**Crystals that contain oxygen with a prescribed effective electron mass**

Problem: which of 13 crystals that contain oxygen has an effective electron mass of 0.330 mₑ, within 0.020 mₑ? The effective electron mass is calculated with optB88-vdW in SIESTA, one candidate at a time.

From earlier calculations, the minimum direct gap of every candidate is known. The values are:

```
candidate,structure,minimum direct gap (eV)
SiSn3O8,R-3,0.7
BaNaZrTaO6,F-43m,2.6
RbTlO2,R-3m,1.0
KPH2SO3,Cm,4.7
LiScO2,P6_3/mmc,3.8
SrLiZrNbO6,F-43m,2.3
MgSiO3,C2/c,4.7
Ba2HfTiO6,Fm-3m,2.4
K3NaS2O8,P-3m1,5.5
SrTi2PbO6,P4/mmm,2.0
BaCa2Sn3O9,P4/mmm,1.3
InPO3,R3m,0.8
GeSnO3,Amm2,1.9
```

Among crystals that contain oxygen, a larger minimum direct gap has mostly gone with a larger effective electron mass in earlier results. The search uses this as a guide. First candidate: Ba2HfTiO6, with 0.650 mₑ. Too high. Next is a crystal with a smaller minimum direct gap, namely SiSn3O8 (0.7 eV), which gives 0.126 mₑ. A straight line through the last two results puts the target at a minimum direct gap of about 1.4 eV. Of the remaining candidates, BaCa2Sn3O9 comes nearest (1.3 eV). It gives 0.147 mₑ. The last result is too low, so the next candidate has a larger minimum direct gap: SrLiZrNbO6, with 2.3 eV. It gives 0.486 mₑ. Linear estimate: minimum direct gap about 1.8 eV. Nearest remaining candidate: GeSnO3, 1.9 eV. Result: 0.389 mₑ. After five runs, the search stops here. The rule and the results so far place the minimum direct gap of the wanted crystal between 1.3 eV and 1.9 eV. No untried candidate has a minimum direct gap in that range. The closest value came from GeSnO3, with 0.389 mₑ.